We ask which of 8 crystals that contain copper has a formation energy of -0.85 eV/atom, within 0.03 eV/atom. The formation energy is calculated with PBEsol in GPAW 26.7.0, one candidate at a time.

The table below lists the mean atomic mass of each candidate, which is already known.

```
candidate     structure  mean atomic mass (u)
CdCu2SnSe2S2         Pc                 72.53
VCuTeO           P4/nmm                 64.52
ZnCu2PbS4         I-42m                 65.99
BaCu2S3            Cmcm                 60.10
TiNbCu4            Amm2                 65.83
BaYFeCuO5          P4mm                 47.29
RbCuAgBr4         I-4m2                 82.36
Cu3Mo2           P4/nmm                 76.51
```

Among crystals that contain copper, a higher mean atomic mass has mostly gone together with a higher formation energy in earlier results, and the search makes use of this.

We begin with CdCu2SnSe2S2, for which the calculation gives -0.39 eV/atom. Since the value is too high, we move to a crystal with a lower mean atomic mass, namely TiNbCu4 at 65.83 u. Its result is 0.02 eV/atom. Against the guiding tendency, TiNbCu4 ends up further from the target, a reminder that the mean atomic mass is not all that counts. We carry on. As the value is too high, the next candidate should have a lower mean atomic mass. For BaYFeCuO5, with 47.29 u, the calculation gives -2.15 eV/atom. Drawing a straight line through the two most recent results, the target corresponds to a mean atomic mass of roughly 58.40 u. Of the candidates left, BaCu2S3 (60.10 u) is nearest, and its result is -0.83 eV/atom. Since this result falls within the tolerance, this is the crystal that was sought, found after four runs.